**Mean nearest-neighbour distance of HfTi7N8 (P2/m) as a function of biaxial strain in the (100) plane**

At which biaxial strain in the (100) plane does the mean nearest-neighbour distance of HfTi7N8 (P2/m) reach 2.1027 Å, to within 0.0007 Å? Calculations with PET-OMAD-S in UPET 0.3.1 answer this. The available settings are -1.5, -1, -0.5 and 0 %, and no others.

The first run, at −1 %, gives 2.0951 Å.
The value so far is too low. Since stretching a crystal usually moves its atoms apart, the next setting is 0 %, on the side this points to. It gives 2.1024 Å.
That is within the tolerance, so the search ends here.